Which of these 11 films with (010) faces has an ionisation energy of 4.4 eV, within 0.1 eV? We find out by calculating one candidate after another with HSE06 in the unnamed plane-wave code. All structures were first relaxed with PBE. The calculations here then started from them.

The table lists the band gap of every candidate, taken from earlier calculations.

| candidate | crystal structure | film | band gap (eV) |
|---|---|---|---|
| GaIn4As5(010) | Imm2 | 10.8 Å | 1.177 |
| Mg2ZnO3(010) | Immm | 8.6 Å | 3.937 |
| MgWO4(010) | P2/c | 11.5 Å | 4.961 |
| Mg3Zn2O5(010) | Immm | 8.6 Å | 3.919 |
| Lu2YN3(010) | Immm | 9.6 Å | 1.126 |
| HfSnO4(010) | Cmmm | 13.8 Å | 3.346 |
| SiGe(010) | Amm2 | 13.9 Å, H-capped | 1.475 |
| Sc2TaNbO8(010) | Cmmm | 10.4 Å | 3.437 |
| MgCd3O4(010) | Cm | 8.9 Å | 2.216 |
| CoAuSe2C2(010) | Pc | 5.6 Å | 0.945 |
| Ag4GeCS6(010) | Cm | 17.7 Å | 1.615 |

Earlier results for films with (010) faces show that those with a larger band gap mostly have a higher ionisation energy. That guides the choice here.

Lu2YN3(010) first. Its ionisation energy is 3.7 eV.

The value falls short. A larger band gap should help, so Ag4GeCS6(010), at 1.615 eV. It gives 6.1 eV.

A linear estimate puts the required band gap at about 1.269 eV. Among the remaining crystals GaIn4As5(010), at 1.177 eV, is nearest. Its result is 5.2 eV.

After three runs, the search ends without a match. The rule behind the search, together with the results, puts the band gap of the wanted crystal between 1.126 eV and 1.177 eV, and no candidate we have not yet tried lies in that interval. The nearest result was for Lu2YN3(010), with 3.7 eV.